BeO (wurtzite): search over biaxial strain in the (10-10) plane for a target band gap

Aim of this series: the biaxial strain in the (10-10) plane giving BeO (wurtzite) a band gap of 7.53 eV within 0.02 eV, found from runs with revPBE+D3(BJ) in SIESTA 5.4.2. Runs were possible only at 0, +0.8, +1.6 and +2.4 %.

Run 1 was made at +2.4 % and gave 7.17 eV. The first run had used a setting at one end of the range, and its result was too low. Only settings on one side were left, so +0.8 % came next. It gave 7.53 eV. The result lay within the tolerance, so the search stopped there.